The defect formation energy of hafnium vacancies and the choice of one crystal to match a target

We searched among 12 hafnium vacancies for one with a defect formation energy of 5.4 eV, within 0.2 eV, calculating the defect formation energy of one candidate at a time with PET-OMAD-S in UPET 0.3.1. The outward shift of the neighbours of each candidate was already known from earlier calculations and is listed below.

<table>
<tr><th>candidate</th><th>crystal structure</th><th>defect</th><th>mean outward shift of neighbours (Å)</th></tr>
<tr><td>Hf6Ta2TeSe14S</td><td>–</td><td>Hf vacancy (site 4 of 4), sheet, cell of 23 atoms</td><td>0.00</td></tr>
<tr><td>Hf4CN3</td><td>R-3m</td><td>Hf vacancy (next to 3 C and 3 N), cell of 31 atoms</td><td>0.07</td></tr>
<tr><td>HfTaSi2</td><td>R-3m</td><td>Hf vacancy, cell of 27 atoms</td><td>−0.41</td></tr>
<tr><td>Hf3Si2</td><td>P4/mbm</td><td>Hf vacancy (6-fold site), cell of 29 atoms</td><td>−0.04</td></tr>
<tr><td>HfZn2</td><td>cubic Laves</td><td>Hf vacancy, cell of 23 atoms</td><td>−0.01</td></tr>
<tr><td>Zr2HfCN2</td><td>P3m1</td><td>Hf vacancy, cell of 23 atoms</td><td>0.10</td></tr>
<tr><td>Zr2HfTiN4</td><td>P4/mmm</td><td>Hf vacancy, cell of 31 atoms</td><td>0.06</td></tr>
<tr><td>HfTi2N3</td><td>I4/mmm</td><td>Hf vacancy, cell of 29 atoms</td><td>0.06</td></tr>
<tr><td>ZrHf4N5</td><td>R-3m</td><td>Hf vacancy (site 1 of 2), cell of 29 atoms</td><td>0.07</td></tr>
<tr><td>Hf3C2N</td><td>I4/mmm</td><td>Hf vacancy (next to 5 C and 1 N), cell of 29 atoms</td><td>0.09</td></tr>
<tr><td>ScHf2C3</td><td>P-3m1</td><td>Hf vacancy, cell of 23 atoms</td><td>0.11</td></tr>
<tr><td>HfReSi</td><td>P-62m</td><td>Hf vacancy, cell of 26 atoms</td><td>−0.06</td></tr>
</table>

The choice was guided by earlier results for hafnium vacancies: among them, a larger outward shift of the neighbours mostly came with a higher defect formation energy.

A first run was made for the Hf vacancy in HfZn2, giving 1.3 eV. The value lay below the target, so the search moved to a larger outward shift of the neighbours. For the Hf vacancy in ScHf2C3, with 0.11 Å, the calculation gave 9.8 eV. Since the last result was too high, a candidate with a smaller outward shift of the neighbours was taken. For the Hf vacancy in Hf6Ta2TeSe14S (0.00 Å), 5.3 eV was obtained. This crystal fell within the tolerance, so the search was complete after three runs.